Pressure required for a target change in volume per atom in CdF2 (fluorite)

The question here is at which pressure the change in volume per atom of CdF2 (fluorite) reaches -4.651 %, within 0.300 %. Calculations with PBEsol in Quantum ESPRESSO 7.5 are used to answer it. Only the settings 3, 6, 9 and 12 GPa can be used for the calculations.

The first run, at 3 GPa, gives -2.563 %. The starting setting sat at the edge of what is available, and the value it produced is too high. That leaves only settings on one side. Running 9 GPa next gives -6.755 %.

The straight line through the last two points crosses the target at about 6.0 GPa. Running at 6 GPa, the closest available setting, gives -4.785 %. This meets the tolerance, and no further runs are needed.